Target: an in-plane Young's modulus of 55.6 N/m (tolerance 0.4 N/m) for GaInSeS (single layer), adjusted through the share of Se replaced by Te. Method: PET-OMAD-S, UPET 0.3.1. Calculations are available only at 0, 33.3, 66.7 and 100 %.

The initial calculation at 66.7 % yields 54.2 N/m.

Too low. With only one run, the direction is unknown, so 0 % was tried next. The result is 58.9 N/m.

Drawing a straight line through the last two points places the target at about 47 %. The run at 33.3 %, the nearest available setting, gives 55.9 N/m.

This is within the tolerance, and the search ends after three runs.